TiNbO4 (Cmmm): setting the density by means of the biaxial strain in the (100) plane

To determine the biaxial strain in the (100) plane at which TiNbO4 (Cmmm) attains a density of 5.40 g/cm³, within 0.01 g/cm³, a series of PBEsol calculations was carried out in Quantum ESPRESSO. Calculations are available only at -3, -2, -1 and 0 %, so the search is confined to these settings.

The search begins at 0 %, where the value is 5.14 g/cm³. It is known that stretching a crystal usually lowers its density. As the result so far was too low, the search continued with -2 %, yielding 5.32 g/cm³. The straight line connecting the two latest results crosses the target at about -2.9 %, and the nearest available choice, -3 %, gives 5.40 g/cm³. That result falls within the tolerance, which brought the search to an end.